Using MACE with MACE-MPA-0, we determine the strain along [0001] under uniaxial stress at which the mean nearest-neighbour distance of Co2Ir (CdI2 type) comes to 2.528 Å, allowing a tolerance of 0.003 Å. Runs are limited to -2.4, -1.2, 0, +1.2 and +2.4 %, and no intermediate settings are available.

At +1.2 %, the starting point, the result is 2.519 Å.

So far the value is too low. It is known that stretching a crystal usually moves its atoms apart. The search therefore moves to +2.4 %, which gives 2.529 Å.

The deviation from the target is now within the tolerance. In all, two runs were made.